The aim is to identify which of 13 crystals that contain indium has an effective electron mass of 0.25 mₑ, to within 0.01 mₑ. The effective electron mass is calculated with mBJ in VASP, one candidate at a time. Structural relaxation had been carried out beforehand with r2SCAN, and the resulting structures were used without further change.

Earlier calculations provide the band gap for every candidate. These values are collected below.

| candidate | band gap (eV) |
|---|---|
| InPO4 (Cmmm) | 3.017 |
| YAlIn2N4 (Ama2) | 1.738 |
| YScIn4N6 (Cm) | 2.369 |
| YAlIn2N4 (P1) | 2.022 |
| GaInO3 (C2/m) | 3.566 |
| In3As2P (Cmc2_1) | 0.928 |
| ScIn3O6 (Cm) | 3.728 |
| Al5InN6 (Cm) | 3.613 |
| In2TeS4 (I4/m) | 2.163 |
| AlGaIn2Sb4 (P-4m2) | 0.719 |
| Sc3Al2InN6 (Cm) | 2.051 |
| In4SiO8 (C2/m) | 3.096 |
| AlGa4In3N8 (Pm) | 1.866 |

The choice of candidates draws on earlier results for crystals that contain indium, which indicate that a larger band gap mostly goes together with a larger effective electron mass.

The first candidate is In3As2P, with an effective electron mass of 0.07 mₑ. To raise the result, a candidate with a larger band gap is selected, namely In2TeS4 (2.163 eV). It yields 0.40 mₑ. Drawing a straight line through the two most recent results, the target corresponds to a band gap of roughly 1.602 eV. Among the candidates left, YAlIn2N4 (Ama2), with 1.738 eV, lies closest, and its calculation gives 0.22 mₑ. A linear estimate from the last two results puts the target near a band gap of 1.809 eV. The closest remaining candidate is AlGa4In3N8 (1.866 eV), which yields 0.20 mₑ. Against the expected tendency, AlGa4In3N8 takes the value further from the target. Evidently, the band gap does not determine the outcome on its own. Since the result falls short of the target, the next candidate is chosen with a larger band gap. This is Sc3Al2InN6, with a band gap of 2.051 eV, and its calculation yields 0.56 mₑ. The straight line defined by the last two results reaches the target at a band gap of approximately 1.892 eV. The next calculation is therefore made for YAlIn2N4 (P1), whose band gap of 2.022 eV is closest, and gives 0.25 mₑ. As this value is within the tolerance of the target, the search is concluded, and this crystal is the one sought.